For Cu2O (Pn-3m), the minimum direct gap depends on the biaxial strain in the (001) plane. This search finds the biaxial strain in the (001) plane that gives a minimum direct gap of 0.453 eV, within 0.008 eV. The calculations are done with PBEsol in VASP 6.6.1. Runs are possible only at the following settings: 0, +0.8, +1.6 and +2.4 %.

The first run is at 0 %. It gives 0.550 eV. An extreme setting was used first. Its result is too high. This leaves the settings on one side only. The workflow selects +0.8 % from them and obtains 0.509 eV. The last two results define a straight line. This line meets the target at about +1.89 %. The next run uses the nearest setting, +1.6 %, and gives 0.469 eV. The last step went in the right direction but not far enough. The next run goes further, to +2.4 %. It gives 0.431 eV. The target of 0.453 eV lies between the results for +1.6 % and +2.4 %. These two settings are neighbours in the available range. Neither result is within the tolerance. The closest is +1.6 %, with 0.469 eV. A straight line between the two results reaches the target at about +1.94 %.

The runs described above are listed below in chronological order.

```
strain (%)  minimum direct gap (eV)
0                             0.550
0.8                           0.509
1.6                           0.469
2.4                           0.431
```